Tuning the maximum atomic spin moment of Sr2MnHgO4 (P4/mmm) through the biaxial strain in the (001) plane

The aim of this part of the work was to locate the biaxial strain in the (001) plane for which the maximum atomic spin moment of Sr2MnHgO4 (P4/mmm) equals 2.389 μB within a tolerance of 0.003 μB. The calculations were carried out with PBE in Quantum ESPRESSO 7.5. Since runs are possible only at 0, +1.5, +3 and +4.5 %, the answer is restricted to these values.

Starting at 0 %, we obtain 2.299 μB.
With the first run at the edge of the range giving too low a value, the search could continue in one direction only, and the run at +3 % then gave 2.387 μB.
This value lies within the tolerance, so the search was complete after two runs.